We searched 13 crystals that contain phosphorus for a band gap of 1.23 eV (within 0.10 eV). The band gap of each candidate was computed in turn with LDA in SIESTA. We used structures that had previously been relaxed with PBEsol. The table below gives the mean atomic mass of each candidate, which is known beforehand.

```
candidate,structure,mean atomic mass (u)
Na6AsPO8,P23,23
Al2In3SbP4,Cm,64
Al2Ga2SbAsP2,Pm,57
AlGa5P6,P3m1,47
AlGaP2O8,C2,24
GaIn3P4,R3m,67
Mg2CdCu3P4,P-42m,48
Al4AsP3,Pm,34
Al7As2P3N2,Imm2,33
CaRu2AsP,I4mm,70
GaBP2,P3m1,36
Al3InSb2P2,Fmm2,63
NbMnP,Pnma,60
```

Earlier work on crystals that contain phosphorus shows that their mean atomic mass and band gap mostly move in opposite directions: a higher mean atomic mass tends to mean a smaller band gap. This informs our choice. First in line is Al2In3SbP4. Its band gap is 0.75 eV. Being below the target, this calls for a candidate with a lower mean atomic mass. NbMnP, at 60 u, gives 0.00 eV. The rule of thumb fails for NbMnP, whose result moved away from the target. The mean atomic mass is clearly not all that counts, but we keep going. To bring the result up, we pick a crystal with a lower mean atomic mass, namely Mg2CdCu3P4 (48 u), and obtain 0.00 eV. The result falls short of the target, which points to a lower mean atomic mass. We therefore take Al4AsP3 (34 u) and obtain 1.32 eV. This is close enough to 1.23 eV to satisfy the tolerance, and we take this crystal as the result.